Our target is a volume per atom of 14.07 Å³ for AlBPN (P-6m2), within 0.04 Å³, and the setting to vary is the share of Al replaced by Ga. Each run is a PBE+D3(BJ) calculation in VASP. The calculations can only be run at a fixed set of settings, however: 0, 33.3, 66.7 and 100 %.

At 33.3 %, the starting point, the result is 14.34 Å³.

This is above the target, but one run alone cannot say in which direction to move. A second run at 0 % gives 14.06 Å³.

Close enough to the target of 14.07 Å³, that result ends the search.